**A target density of states near the Fermi level among crystals of space group R-3m that contain carbon**

Target: a density of states near the Fermi level of 0.356 states/eV per atom, within 0.020 states/eV per atom. Candidates: 13 crystals of space group R-3m that contain carbon. Each is calculated in turn with LDA, using FLEUR MaX-R8.1. Before these calculations, each structure was relaxed with PBE. For all candidates, the mean atomic mass is already available:

| candidate | mean atomic mass (u) |
|---|---|
| Ti2CO | 30.94 |
| CrMoC2 | 42.99 |
| ZrVC2 | 41.55 |
| ZrMoC2 | 52.80 |
| Ti4WC5 | 43.54 |
| ZrHfC2 | 73.43 |
| TaNbC2 | 74.47 |
| Hf2CO | 96.25 |
| Ti2C | 35.91 |
| TiTaC2 | 63.21 |
| Zr5C2N3 | 52.22 |
| HfNbC2 | 73.85 |
| TiMoC2 | 41.96 |

For crystals of space group R-3m that contain carbon, a higher mean atomic mass has mostly gone with a lower density of states near the Fermi level in earlier results, and the choice follows this.

1. First candidate: Hf2CO, with 0.265 states/eV per atom.
2. The result is below the target. A lower mean atomic mass is needed, so TaNbC2 (74.47 u) comes next and gives 0.346 states/eV per atom.

This is the crystal sought, and the search stops here after two runs.